### Screening crystals that contain sulfur for a given formation energy

Using PBE+D3 in SIESTA 5.4.2, we calculate the formation energy of 12 crystals that contain sulfur one by one until a value of -1.46 eV/atom, within 0.04 eV/atom, is found.

The following table lists the mean nearest-neighbour distance of the candidates, taken from earlier calculations.

| candidate | structure | mean nearest-neighbour distance (Å) |
|---|---|---|
| Hg8Te2Se3S3 | P3m1 | 2.64 |
| Sb4SeS5 | Cm | 2.75 |
| ZnS | wurtzite | 2.35 |
| In8Te3Se3S2 | Pm | 2.71 |
| InS | R3m | 2.56 |
| Al8Te3Se3S2 | Pm | 2.49 |
| ZnS | P6_3mc | 2.35 |
| Mg6TeSeS4 | R3 | 2.50 |
| ZnS | R3m | 2.35 |
| Hg7Se2S5 | I-4m2 | 2.59 |
| Si2SnS3O3 | P1 | 1.85 |
| Cd3HgSeS3 | Pm | 2.56 |

Earlier results for crystals that contain sulfur link a larger mean nearest-neighbour distance to a higher formation energy in most cases, and the candidates are chosen accordingly.

We start with InS, which gives -0.64 eV/atom. Since the result exceeds the target, the next candidate has a smaller mean nearest-neighbour distance. This is ZnS (wurtzite) (2.35 Å), which gives -0.88 eV/atom. Being above the target, the result calls for a smaller mean nearest-neighbour distance. The next candidate, Si2SnS3O3 at 1.85 Å, gives -1.45 eV/atom. It is the crystal that was looked for, and the search ends here.